Among 10 crystals that contain antimony, we looked for a crystal with an estimated Vickers hardness of 4.08 GPa, within 0.05 GPa. Each candidate was calculated separately with MACE-MPA-0 in MACE. We started from the formation energy of the candidates, which earlier calculations had already provided, as given below.

```
candidate,formation energy (eV/atom)
Al2SbP (P-4m2),-0.3260
Al2In2Sb3As (Amm2),-0.1685
Al2In2SbAs2P (Pmm2),-0.2982
AlGaInSb3 (P-4m2),-0.1443
AlGa2In3Sb6 (Cm),-0.1333
Ga2In3Sb4As (R3m),-0.1212
Al2Ga3InSb6 (P31m),-0.1607
AlGaIn2Sb4 (P3m1),-0.1309
InSb (wurtzite),-0.1227
AlGaSbAs (P3m1),-0.2711
```

Previous results for crystals that contain antimony pointed to a lower estimated Vickers hardness in those with a higher formation energy, and this served as the guide for the search.

The calculation for the first candidate, Ga2In3Sb4As, gave 3.00 GPa.

That was too low, so a crystal with a lower formation energy came next: AlGaSbAs, whose formation energy was -0.2711 eV/atom. It gave 4.07 GPa.

With 4.07 GPa, AlGaSbAs met the target, and the search ended after two runs.